Our target is an electron affinity of 3.91 eV, within 0.05 eV, among 12 films that contain sulfur. The electron affinity is calculated one crystal at a time with revPBE in GPAW 26.7.0. The crystal structures had been relaxed beforehand, using PBE.

We start from known values. Earlier calculations give the following band gaps:

| candidate | crystal structure | film | band gap (eV) |
|---|---|---|---|
| Mg2Zn8Se5S5(11-20) | – | 8 Å, Se at the surface | 2.553 |
| Zn3CdS4(11-20) | – | 8 Å, S at the surface | 2.355 |
| SnS(010) | Pnma | 8.1 Å | 1.111 |
| MgHgS2(11-20) | R3m | 4.1 Å | 2.668 |
| Mg2Zn8S5O5(11-20) | – | 8 Å, O at the surface | 1.812 |
| MgPbSeS(11-20) | R3m | 8.1 Å | 2.000 |
| SrPbS2(001) | – | 12 Å, Pb at the surface | 1.475 |
| Zn3CdSe2S2(11-20) | P3m1 | 6.0 Å | 2.184 |
| CuInS2(110) | I-42d | 7.9 Å | 0.700 |
| GaCuS2(110) | I-42d | 5.7 Å | 1.087 |
| Zn6Cd2TeS7(11-20) | – | 8 Å, Te at the surface | 2.322 |
| MgZn4S5(11-20) | – | 8 Å, S at the surface | 2.752 |

Among films that contain sulfur, a larger band gap mostly goes with a smaller electron affinity, according to earlier results. That helps us pick the next candidate.

The first candidate, SrPbS2(001), comes out at 3.10 eV.

Since the result is below the target, we pick CuInS2(110), with a smaller band gap of 0.700 eV. Result: 4.29 eV.

By a linear estimate, the target should sit at a band gap near 0.947 eV. So we try GaCuS2(110), whose band gap of 1.087 eV is closest, and obtain 4.31 eV.

The result for GaCuS2(110) moved away from the target, against the rule of thumb, so the band gap is not all that counts. We carry on with the search. Since the result is above the target, we pick SnS(010), with a larger band gap of 1.111 eV. Result: 3.89 eV.

That is within the tolerance, so the search is over.